Crystals of space group Cmc2_1: locating a crystal with a prescribed volume per atom

To identify a crystal with a volume per atom of 10.62 Å³ (tolerance 0.50 Å³) among 16 crystals of space group Cmc2_1, PBE+U calculations were run in VASP for one candidate at a time. The table below lists the mean atomic mass, known in advance for each candidate.

| candidate | mean atomic mass (u) |
|---|---|
| Ca3Cr2O7 | 28.0 |
| MnCr2Bi3O9 | 62.0 |
| Lu3MnO6 | 67.6 |
| Rb2LiVO4 | 36.6 |
| VCd2BiO6 | 58.1 |
| Eu2Rh3Sn5 | 120.6 |
| Mn2In3FeO9 | 43.6 |
| BaNb2Ni2O9 | 41.8 |
| Fe2SiO5 | 27.5 |
| Ba2GdInTe5 | 131.6 |
| Cd2FeAsO6 | 45.2 |
| SrHoMn4O7 | 44.9 |
| Gd3AlO6 | 59.5 |
| EuGdMgP2 | 79.1 |
| TaNbMn2O7 | 45.1 |
| Mn3Al2InO9 | 31.8 |

Earlier results for crystals of space group Cmc2_1 showed that those with a higher mean atomic mass mostly had a larger volume per atom. This guided the choice of candidates.

Starting with Rb2LiVO4, we obtained 17.86 Å³. Since the value exceeded the target, the next candidate had a lower mean atomic mass. This was Fe2SiO5 (27.5 u), which gave 10.80 Å³. This crystal was therefore the one sought, and the search ended.